Picking a crystal by mean nearest-neighbour distance from crystals that contain sulfur

I go through 11 crystals that contain sulfur one by one, calculating the mean nearest-neighbour distance with MACE-MPA-0 in MACE, until one is within 0.0200 Å of 2.3316 Å.

I already have the mean atomic mass for each of them:

```
candidate           mean atomic mass (u)
ZrHfTeSO2 (P2_1)                    76.9
Cd3SeS2 (P-3m1)                     80.1
Mg3HgSe2S2 (P3m1)                   61.9
V2NiS4 (C2/m)                       41.3
Li4CS6O (P31m)                      20.7
Co2NiSn2S2 (C2/m)                   68.3
ZnPb2Te2S (P3m1)                   127.8
Ge2Sb2Te3S2 (Cm)                    92.9
Mg2CdSeS2 (Cmc2_1)                  50.7
Mg2TeS (P4/mmm)                     52.1
Ba3PbS4 (Pm-3m)                     93.4
```

Among crystals that contain sulfur, a higher mean atomic mass has mostly gone with a larger mean nearest-neighbour distance in earlier results, so I let the mean atomic mass guide my choice.

The first crystal I calculate is Mg2CdSeS2, with a mean nearest-neighbour distance of 2.5116 Å. Since the value is too high, I pick V2NiS4, whose mean atomic mass is lower at 41.3 u. Result: 2.3242 Å. This is the crystal sought. Search finished after two runs.